# Screening crystals that contain magnesium for a target formation energy

The target is a formation energy of -1.0512 eV/atom, within 0.0300 eV/atom, among 11 crystals that contain magnesium. The formation energy is obtained for one candidate at a time from r2SCAN calculations in VASP.

The table below gives, for each candidate, the mean nearest-neighbour distance from earlier calculations.

```
candidate	structure	mean nearest-neighbour distance (Å)
Mg3CdSe2S2	Pm	2.50
Mg4CdTe5	R3m	2.80
MgTe	wurtzite	2.80
MgScAu6	P-3m1	2.91
MgMoN2	P3m1	2.12
MgZnCd2O4	Amm2	2.02
Mg3As2	P4_2/nmc	2.60
Mg3Sb2As2P2	P-42m	2.67
Mg2Zn3TeS4	R3m	2.39
MgCd5Te6	C2/m	2.93
Mg2Zn3CdTe2Se4	Cm	2.54
```

For crystals that contain magnesium, earlier results indicate that the formation energy is mostly higher where the mean nearest-neighbour distance is larger. The choice of the next candidate follows this.

1. The first candidate is Mg3Sb2As2P2, whose formation energy comes out as -0.1786 eV/atom.
2. As the value exceeds the target, the next candidate is chosen with a smaller mean nearest-neighbour distance. This is MgZnCd2O4 (2.02 Å), which yields -1.6968 eV/atom.
3. A straight line through the last two results puts the target at a mean nearest-neighbour distance of about 2.30 Å. Mg2Zn3TeS4 comes nearest among those left, at 2.39 Å. It gives -1.0476 eV/atom.

This identifies the crystal sought, after three runs.